Crystals that contain lead: selection by bulk modulus

Among 8 crystals that contain lead, one is sought whose bulk modulus equals 25.90 GPa within 1.00 GPa. Each candidate is calculated in turn with r2SCAN in GPAW 26.7.0. For each candidate, the formation energy has already been calculated. These values are given in the table that follows.

| candidate | structure | formation energy (eV/atom) |
|---|---|---|
| Pb4SeS3 | Pmmm | −0.6766 |
| KPbBr3 | cubic perovskite | −1.4652 |
| CsPbI3 | cubic perovskite | −1.3182 |
| SiPb3 | P-4m2 | 0.3051 |
| Cd2SnPbP4 | I-4 | −0.0966 |
| CsPbBr3 | cubic perovskite | −1.5960 |
| SrYPb6 | Fm-3m | −0.4274 |
| CsPbCl3 | cubic perovskite | −1.7652 |

In earlier results for crystals that contain lead, those with a higher formation energy mostly had a higher bulk modulus. The search relies on this trend when choosing candidates.

The search begins with Cd2SnPbP4, and the calculation gives 61.03 GPa.

Since the result is above the target, a crystal with a lower formation energy is chosen next. This is CsPbCl3, whose formation energy is −1.7652 eV/atom, and its result is 25.35 GPa.

Since this result is within the tolerance of the target value, the search among the candidates is complete.